In this part I wanted to find out at which pressure the volume per atom of FeNi3Si2 (P-3m1) reaches 10.810 Å³, within 0.030 Å³. To answer this I ran calculations with MACE-MPA-0 in MACE. Runs were possible only at 0, 3, 6 and 12 GPa, so I had to choose from these values.

For a starting point I chose 12 GPa. This gave 10.344 Å³. Because pressure lowers the volume per atom, and my value was too low, I tried 6 GPa next and obtained 10.592 Å³.

The straight line through the two most recent points meets the target at about 0.7 GPa, so I chose 0 GPa as the nearest possible setting. This gave 10.899 Å³. From a linear estimate based on the last two runs, the target should be at about 1.7 GPa. I ran the closest available setting, 3 GPa, and got 10.736 Å³. Neither 0 GPa nor 3 GPa gives a result within the tolerance of the target, although the target of 10.810 Å³ lies between their results and the two settings are neighbours. The best I could get was 10.736 Å³ with 3 GPa. A straight line between the two results reaches the target at roughly 1.6 GPa.